**Screening of crystals of space group R3m that contain sulfur for a target elastic constant C12**

The aim was to identify, among 10 crystals of space group R3m that contain sulfur, a crystal whose elastic constant C12 equals 53.52 GPa to within 0.70 GPa. Calculations at the PBEsol level were run with Quantum ESPRESSO for one candidate at a time. Values of formation energy from earlier calculations are collected below for all candidates.

<table>
<tr><th>candidate</th><th>formation energy (eV/atom)</th></tr>
<tr><td>MgHgS2</td><td>-0.7929</td></tr>
<tr><td>BeHgS2</td><td>-0.5042</td></tr>
<tr><td>GeSnSeS</td><td>-0.3488</td></tr>
<tr><td>ZnAlSbS</td><td>-0.3996</td></tr>
<tr><td>InCdSbS</td><td>-0.2878</td></tr>
<tr><td>Zn3BeSeS3</td><td>-0.8008</td></tr>
<tr><td>InCdAsS</td><td>-0.3949</td></tr>
<tr><td>ZnAlPS</td><td>-0.7091</td></tr>
<tr><td>ZnS</td><td>-0.8240</td></tr>
<tr><td>CdHgS2</td><td>-0.4017</td></tr>
</table>

In earlier results for crystals of space group R3m that contain sulfur, candidates with a higher formation energy mostly showed a lower elastic constant C12. The search is directed accordingly.

1. GeSnSeS was calculated first, yielding an elastic constant C12 of 25.38 GPa.
2. The value falls short of the target. Accordingly, Zn3BeSeS3, whose formation energy is lower at -0.8008 eV/atom, was calculated next and yielded 53.13 GPa.

This crystal is therefore the one that was sought, and the search is ended.